The uniaxial stress of Li2TaNbO6 (R-3) is to be brought to 1.72 GPa, within 0.20 GPa, by adjusting the strain along [11-20] under uniaxial stress. Each run is a MACE-MPA-0 calculation in MACE. Only the settings -1, -0.5, +0.5 and +1 % may be used for the runs.

Starting at +0.5 %, one obtains 1.09 GPa.

The value so far is too low. Since more stretching needs more tensile stress, the next setting is +1 %, which gives 2.18 GPa.

The target of 1.72 GPa lies between the results for +0.5 % and +1 %, which are neighbouring settings, but neither falls within the tolerance. The closer of the two is +1 %, at 2.18 GPa. A linear interpolation between them reaches the target at about +0.79 %.